It is asked at which strain along [1-100] under uniaxial stress the density of VN (WC type) reaches 6.60 g/cm³, within 0.01 g/cm³. The question is answered by calculations with LDA in CP2K. The settings open to calculation are restricted to 0, +1, +2 and +3 %.

A value of 6.55 g/cm³ results from the first run, at +1 %.

Because the current result is too low and stretching a crystal usually lowers its density, the search proceeds to 0 %. The value found there is 6.59 g/cm³. This value lies within the tolerance of the target, so the search is concluded after two runs.